**Searching crystals that contain indium for one with the wanted effective electron mass**

Here is the search for an effective electron mass of 0.05 mₑ, within 0.01 mₑ, among 8 crystals that contain indium. The effective electron mass was calculated for one candidate at a time, with PBEsol in VASP 6.6.1.

Earlier calculations already give us the minimum direct gap for every candidate, listed here:

| candidate | structure | minimum direct gap (eV) |
|---|---|---|
| YGa2InN4 | I-4 | 1.59 |
| Al2In3BN6 | Cm | 0.90 |
| In2AgF3 | P-3m1 | 1.09 |
| In6AsP5 | C222 | 0.41 |
| In4SiSnO10 | Amm2 | 1.51 |
| RbKNaInCl6 | F-43m | 3.14 |
| ScInBN3 | P3m1 | 1.47 |
| YScIn2N4 | I-4m2 | 1.30 |

Within crystals that contain indium, earlier results point to a larger effective electron mass for those with a larger minimum direct gap in most cases, so I used that as a guide.

ScInBN3 was calculated first and gave an effective electron mass of 0.38 mₑ. Too high, so I moved to a crystal with a smaller minimum direct gap, namely In6AsP5 (0.41 eV), which gave 0.03 mₑ. Too low, so I moved to a crystal with a larger minimum direct gap, namely Al2In3BN6 (0.90 eV), which gave 0.17 mₑ. No luck, I'm sorry to say. The search is done, and whilst the results and the guiding rule suggest a minimum direct gap somewhere from 0.41 eV to 0.90 eV, there isn't an untried candidate within those bounds. Of everything tested, In6AsP5 came nearest, at 0.03 mₑ.